To find the crystal among 10 films that contain titanium whose ionisation energy is 6.4 eV, within 0.1 eV, the candidates were calculated one by one with the unnamed plane-wave code at the r2SCAN+rVV10 level.

The mean nearest-neighbour distance of each candidate is already known from earlier calculations and is listed in the table below.

```
candidate           crystal structure    film  mean nearest-neighbour distance (Å)
TiSi(100)                        Pnma   6.5 Å                                 2.43
Ti3Pb2O8(110)                    C2/m   5.3 Å                                 1.92
ZrTi3O8(010)                     Cmmm  10.0 Å                                 1.91
KLaTi2O6(100)                   I-42m   8.2 Å                                 2.00
ZrTiO4(100)                      Pmma   3.9 Å                                 1.90
TiO2(110)                    I4_1/amd   9.3 Å                                 1.86
MgTiO3(0001)                      R-3   4.6 Å                                 1.90
TiNiGe(110)              half-Heusler  11.9 Å                                 2.38
Cs2TiBr3Cl3(11-20)                R3m  14.8 Å                                 2.68
TiGeO4(100)                      Cmmm   6.4 Å                                 1.82
```

The choice of candidates was guided by earlier results for films that contain titanium, which show that those with a larger mean nearest-neighbour distance mostly have a lower ionisation energy. The first candidate is TiO2(110), whose ionisation energy comes out as 7.0 eV. The value is above the target, so the search moves to a candidate with a larger mean nearest-neighbour distance. This is KLaTi2O6(100), whose mean nearest-neighbour distance is 2.00 Å, and it gives 6.4 eV. This meets the target of 6.4 eV within the tolerance, so the search ends with this crystal after two runs.